**Selecting one of the crystals that contain tantalum by density**

Which of 15 crystals that contain tantalum has a density of 13.08 g/cm³, within 0.40 g/cm³? I calculated the density with PBE in VASP, one candidate at a time. Below, each candidate is listed with its known mean atomic mass.

```
candidate             mean atomic mass (u)
Sc4Ta (Im-3m)                         72.2
Ta2Bi2O (P-3m1)                      159.2
Ta4Ge (I4/mmm)                       159.3
NaTaO2 (I4/mmm)                       59.0
Ca2Ta (cubic Laves)                   87.0
TaCl2F (P6_3mc)                       67.7
Zr2Ta (antifluorite)                 121.1
Ta2PtS4 (Cmmm)                        97.9
Sm4TaI (P4/mmm)                      151.5
Ta4Cu (Im-3m)                        157.5
TiTaSi4 (Amm2)                        56.9
Ta5N (P-3m1)                         153.1
ZrTa2N4 (I4/mmm)                      72.7
Ta4Rh (Im-3m)                        165.3
TaBiTe4 (Cmmm)                       150.1
```

For crystals that contain tantalum, earlier results indicate that a higher mean atomic mass mostly goes with a higher density, and I chose the candidates with this in mind.

1. My first calculation was for ZrTa2N4. The result is 10.43 g/cm³.
2. The result lies below the target, so the next candidate was Ta2PtS4, with a higher mean atomic mass of 97.9 u. Its result is 9.47 g/cm³.
3. Here the result for Ta2PtS4 went against the rule of thumb, away from the target. Since the mean atomic mass does not settle it, the search continues. Since the result is too low, the next candidate has a higher mean atomic mass. I chose TaBiTe4 (150.1 u), which gives 6.99 g/cm³.
4. Against the rule of thumb, TaBiTe4 took the result further from the target. The mean atomic mass alone does not decide the outcome, and the search goes on. Since the result is too low, the next candidate has a higher mean atomic mass. I chose Ta4Rh (165.3 u), which gives 13.01 g/cm³.

This is the crystal sought, with a value that matches 13.08 g/cm³ within the tolerance.